## Dependence of the volume per atom of LaVO3 (Pnma) on the biaxial strain in the (001) plane and search for a target value

The aim is to identify the biaxial strain in the (001) plane for which the volume per atom of LaVO3 (Pnma) equals 12.095 Å³ to within 0.010 Å³. This is addressed by calculations with VASP at the PBE level. Only the settings -1, -0.5, 0, +0.5 and +1 % could be sampled in the runs.

The initial run is performed at +0.5 % and gives 12.293 Å³. It is known that stretching a crystal usually gives it more volume. With the value so far too high, −0.5 % was therefore calculated next, giving 12.166 Å³.

A straight line through the last two results reaches the target at about −1.06 %. The nearest available setting, −1 %, gives 12.101 Å³. The result therefore agrees with the target of 12.095 Å³ within the tolerance, so no further runs were made. In total, three runs were required.

In the following table, every run described above is reported in the order of execution.

```
strain (%)	volume per atom (Å³)
0.5	12.293
-0.5	12.166
-1	12.101
```